The volume per atom of SiO2 (P3_121) as a function of biaxial strain in the (0001) plane

At which biaxial strain in the (0001) plane does the volume per atom of SiO2 (P3_121) come to 13.84 Å³, within 0.05 Å³? We answer this with calculations using PET-OMat-S in UPET 0.3.1. Only the settings -2.4, -1.2, 0, +1.2 and +2.4 % were available for the calculations.

Starting with 0 %, we get 13.29 Å³. The value so far is too low. Since stretching a crystal usually gives it more volume, the next setting should lie on the side that corrects this, so we try +2.4 %, which gives 13.83 Å³. Since the result now agrees with the target within the tolerance, no further runs are needed.